## Which of the crystals of four elements has the wanted formation energy

The task is to find, among 15 crystals of four elements, a crystal with a formation energy of -2.29 eV/atom. The tolerance is 0.10 eV/atom. The calculations use PBEsol in Quantum ESPRESSO, one candidate at a time. We know the mean atomic mass of each candidate in advance. The table shows these values.

| candidate | mean atomic mass (u) |
|---|---|
| CsKH2F4 (I422) | 31.3 |
| Ti3Nb2V2N7 (R3m) | 37.8 |
| Mn2CdGeO6 (P-3m1) | 39.1 |
| Sr2Sc2As2C (P-6m2) | 61.0 |
| LaScZnO4 (I4mm) | 44.7 |
| SrTiGaIr (F-43m) | 99.4 |
| Si3Ge5SnPb (P1) | 77.3 |
| MgZn4CdO6 (P3m1) | 41.2 |
| TlPbBrCl2 (Pmma) | 112.5 |
| Rb2CuSbBr6 (P-3m1) | 83.6 |
| Ba2TiPbO6 (P4/mmm) | 62.6 |
| GaIn4Sb3P2 (Imm2) | 95.6 |
| Al3NiCuPt (P4mm) | 66.4 |
| Mg3Be2Se4S (I-4m2) | 43.9 |
| Sr2ZrHfO6 (Fm-3m) | 54.1 |

Earlier results for crystals of four elements help here. In them, mean atomic mass and formation energy mostly increase together. The choice of candidate follows from this. We start with Al3NiCuPt. The calculation gives -0.61 eV/atom. The result is too high. The search moves to a lower mean atomic mass. The next candidate is CsKH2F4, at 31.3 u. It yields -2.31 eV/atom. The result lies within the tolerance. So this is the crystal sought.